Goal: a longitudinal speed of sound of 3.919 km/s (within 0.007 km/s) for Pt (fcc), reached by changing the share of Pt replaced by Ag. Calculations were done with PBEsol in VASP. Only the settings 0, 50, 75 and 100 % were available for the runs.

Starting at 75 %, we obtained 3.934 km/s.

The value was above the target. Since the direction was not yet known, we tried 50 % next and got 4.011 km/s.

The last step went the wrong way, so the next run was at 100 %, on the other side. It gave 3.917 km/s.

That result met the target of 3.919 km/s, and no further runs were made.